### Matching a required minimum direct gap within crystals that contain zinc

Sought: one of 11 crystals that contain zinc with a minimum direct gap of 1.506 eV, within 0.050 eV. Candidates are calculated one at a time with WC in PySCF 2.15.1. Geometries come from a prior relaxation with r2SCAN. For all candidates the mean atomic mass is known and listed below.

| candidate | mean atomic mass (u) |
|---|---|
| Zn2PbTe2Se (Cm) | 112 |
| ZnPbO2 (P4mm) | 76 |
| CsZnCl3 (cubic perovskite) | 61 |
| ZnS (zinc blende) | 49 |
| ZnS (P6_3mc) | 49 |
| ZnTe (zinc blende) | 96 |
| LiZnP (half-Heusler) | 34 |
| ZnSe (zinc blende) | 72 |
| ZnAlInTe2S2 (C2) | 75 |
| ZnS (NiAs type) | 49 |
| ZnHgS2 (P6_3mc) | 83 |

Within crystals that contain zinc, earlier results show mean atomic mass and minimum direct gap mostly moving in opposite directions, a higher mean atomic mass with a smaller minimum direct gap. This guides the search.

ZnHgS2 is calculated first and gives 0.305 eV. The result lies below the target, so LiZnP is tried next, as its mean atomic mass is lower (34 u). It gives 1.476 eV. The result is within the tolerance. This crystal is the one sought, found after two runs.